### Tuning the density of PtGeSb2Te5 (P3m1) by biaxial strain in the (0001) plane

The question is which biaxial strain in the (0001) plane brings the density of PtGeSb2Te5 (P3m1) to 7.530 g/cm³, within 0.006 g/cm³. Each run uses rev-vdW-DF2 in VASP 6.6.1. Runs can be made at -1.5, -0.75, 0, +0.75 and +1.5 % and at no other settings.

Starting at +0.75 % gives 7.495 g/cm³.

The value so far is too low. Since stretching a crystal usually lowers its density, the next run uses 0 %, which gives 7.528 g/cm³. This is within tolerance of the target, 7.530 g/cm³, and the search ends after two runs.